Target: a transverse strain of 0.542 % for ScAlGa2N4 (Pm), within 0.050 %. The setting varied is strain along [010] under uniaxial stress, and the transverse strain is calculated with PBE using VASP. Only the following settings can be checked: -2, -1, +1 and +2 %.

Starting at −1 % yields 0.261 %. The value so far is too low. Since a crystal that is stretched in one direction usually shrinks across it, the next run moves to −2 %, which gives 0.516 %. That is within tolerance of the target, so the search stops here.